# A target volume per atom among crystals that contain iron

Among 11 crystals that contain iron, I looked for one with a volume per atom of 13.248 Å³, within 0.100 Å³. I calculated the volume per atom with vdW-DF-cx in VASP, one candidate at a time.

The mean atomic mass of each candidate was already known. I list it below.

| candidate | structure | mean atomic mass (u) |
|---|---|---|
| FeCoNiPd | Pmmm | 69.97 |
| FePd | P4/mmm | 81.13 |
| AlFe | CsCl type | 41.41 |
| FeMo | CsCl type | 75.90 |
| Fe2Ni3Au3 | P-4m2 | 109.83 |
| FeCo | Cmmm | 57.39 |
| FePd | R-3m | 81.13 |
| MnFe2Ni | Pmmm | 56.33 |
| Mn2Fe4CoNi | Pmmm | 56.36 |
| TiFe2Co2Ni7 | P-4m2 | 57.36 |
| MnFeCoNi | Pmmm | 57.10 |

In my earlier results for crystals that contain iron, those with a higher mean atomic mass mostly also have a larger volume per atom. I used this to guide the choice, but only within crystals that contain iron.

The search began with MnFeCoNi, which gave a volume per atom of 10.421 Å³. The result was below the target, so the next run was Fe2Ni3Au3, with its higher mean atomic mass of 109.83 u. It gave 13.388 Å³. Too high. I picked FePd (P4/mmm) next, with a lower mean atomic mass of 81.13 u, and obtained 13.237 Å³. With this result within the tolerance, the search is over after three runs, and this is the crystal I was after.